### A target change in volume per atom among point defects in crystals that contain arsenic

We look for a change in volume per atom of 0.95 %, within 0.09 %, among 9 point defects in crystals that contain arsenic. One crystal is calculated at a time. The method is PBEsol, and the program is GPAW.

The following values of the distance to the site's neighbours were calculated earlier. There is one per candidate.

```json
[
  {"candidate": "Al3CuAs2Se2", "crystal structure": "P-4m2", "defect": "Sn-doped, cell of 32 atoms", "mean distance to neighbours (Å)": 2.68},
  {"candidate": "Si3As4", "crystal structure": "P-43m", "defect": "P-doped, cell of 28 atoms", "mean distance to neighbours (Å)": 2.29},
  {"candidate": "AlB2AsP2", "crystal structure": "Imm2", "defect": "Sn-doped, cell of 30 atoms", "mean distance to neighbours (Å)": 2.48},
  {"candidate": "GaInAs2", "crystal structure": "P-4m2", "defect": "12.5% Sn", "mean distance to neighbours (Å)": 2.63},
  {"candidate": "Al2GaInSbAs3", "crystal structure": "Pm", "defect": "Si-doped, cell of 32 atoms", "mean distance to neighbours (Å)": 2.46},
  {"candidate": "Ga3Sb2As", "crystal structure": "Imm2", "defect": "Ge-doped, cell of 30 atoms", "mean distance to neighbours (Å)": 2.62},
  {"candidate": "AlGa2As3", "crystal structure": "P6_3mc", "defect": "Zn-doped, cell of 36 atoms", "mean distance to neighbours (Å)": 2.43},
  {"candidate": "Al2GaAs3", "crystal structure": "Immm", "defect": "25% Si", "mean distance to neighbours (Å)": 2.57},
  {"candidate": "GaAs", "crystal structure": "I-4m2", "defect": "S-doped, −3% biaxial strain in the (001) plane, cell of 32 atoms", "mean distance to neighbours (Å)": 2.44}
]
```

Among point defects in crystals that contain arsenic, a larger distance to the site's neighbours usually goes with a larger change in volume per atom. The search uses this to pick the next candidate.

Candidate one is Al2GaAs3 with 25% Si. Its calculated change in volume per atom is -0.76 %. The last result is too low. A larger distance to the site's neighbours should help, so Sn-doped Al3CuAs2Se2 (2.68 Å) is calculated. It gives 2.06 %. From a straight line through the last two results, the distance to the site's neighbours should be about 2.64 Å. GaInAs2 with 12.5% Sn, with 2.63 Å, is the nearest one left. It gives 0.96 %. This crystal meets the target. No further candidates were checked.